The task is to find, among 10 crystals with the half-Heusler structure, a crystal whose maximum zone-centre phonon frequency without LO shift is 304.0 cm⁻¹, with a tolerance of 8.0 cm⁻¹. Each candidate is calculated in turn using PBE in GPAW. Earlier calculations give the volume per atom for every candidate, as set out in the following table.

| candidate | volume per atom (Å³) |
|---|---|
| VRuSi | 15.61 |
| MoSO | 14.06 |
| KInSn | 34.50 |
| CoMoSi | 14.26 |
| CoPdSi | 13.97 |
| GaAgSi | 19.15 |
| YRuBi | 24.60 |
| NbNiSi | 15.18 |
| RuMoSi | 16.30 |
| HfPtSi | 18.99 |

Among crystals with the half-Heusler structure, a larger volume per atom has mostly gone together with a lower maximum zone-centre phonon frequency without LO shift in earlier results, and this is used to choose among the candidates.

First, YRuBi is calculated, giving 145.8 cm⁻¹. Since the value falls short of the target, the next candidate should have a smaller volume per atom. This is MoSO, at 14.06 Å³, which yields 386.1 cm⁻¹. The last two results, taken on a straight line, point to a volume per atom of about 17.66 Å³. We therefore take HfPtSi, whose volume per atom of 18.99 Å³ is nearest, and obtain 252.3 cm⁻¹. Assuming a straight line through the last two results gives an estimated volume per atom of 17.09 Å³. Of the candidates still open, RuMoSi, with 16.30 Å³, is closest. It gives 304.7 cm⁻¹. This crystal meets the requirement, and the search is complete.